## Minimum direct gap of SiGeO4 (Cmmm) as a function of biaxial strain in the (001) plane

The question is this. At what biaxial strain in the (001) plane does the minimum direct gap of SiGeO4 (Cmmm) reach 5.88 eV, within 0.04 eV? We answer it with GLLB-SC calculations in GPAW. The calculations used structures already relaxed with a different method, PBEsol. The available settings are -3, -1.5, 0, +1.5 and +3 %. No others can be run.

To begin, we take 0 %. This yields 5.37 eV. The value is below the target. To find out which way to move, we add a run at +3 %. This gives 5.01 eV. A linear estimate from the last two points puts the target near -4.2 %. We run at -3 %, the closest setting on offer, and get 5.89 eV. The result falls within the tolerance. No further runs are needed.